# Screening crystals that contain silicon for a target mean nearest-neighbour distance

This section describes a search among 15 crystals that contain silicon for one whose mean nearest-neighbour distance equals 2.469 Å, within 0.030 Å. Each candidate is calculated individually with PET-MAD-S 1.6 in UPET.

The mean atomic mass is already known for each candidate and is listed in the following table.

```
candidate	mean atomic mass (u)
TiSiN2 (R-3m)	26
Si5Ge3PbC3 (Cm)	50
Si4GeSnN8 (R3m)	30
ZrHf2TiSi4 (Pm)	76
Si2GeO6 (C2)	25
Si3Ge9Sn4 (P3m1)	76
CaSi2 (Pnma)	32
HfWSiC (R3m)	101
Hf2SiC (Pmn2_1)	99
Si3Ge4Pb (R3m)	73
Pd2SiGe (P4/mmm)	78
Si3Ge5Sn2 (C2)	68
ZrSi3O8 (Cmmm)	25
Ti3WSi4 (Pm)	55
Li2CdSiS4 (I-42m)	35
```

In earlier results for crystals that contain silicon, those with a higher mean atomic mass have mostly shown a larger mean nearest-neighbour distance. The search makes use of this relation when selecting candidates.

For ZrSi3O8, the first crystal considered, the calculation gives 1.809 Å.

Being below the target, this result points to a crystal with a higher mean atomic mass. Pd2SiGe, whose mean atomic mass is 78 u, gives 2.631 Å.

From the last two results, a linear estimate indicates a mean atomic mass of approximately 68 u. The next candidate is therefore Si3Ge5Sn2 (68 u), with the result 2.452 Å.

With this result the search is complete after three runs. The crystal matches 2.469 Å within the tolerance.